This section determines the strain along [001] under uniaxial stress at which Sc3GaInN5 (I4mm) has a uniaxial stress of -2.9 GPa, within 0.3 GPa, using PBEsol in VASP 6.6.1. Calculations can only be run at -1, -0.5, +0.5 and +1 %.

With the first setting, -0.5 %, the value is -1.4 GPa. So far the value is too high. Since more stretching needs more tensile stress, the next setting lies on the side that corrects this, and -1 % gives -2.8 GPa. This lies within the tolerance, and the search ends here.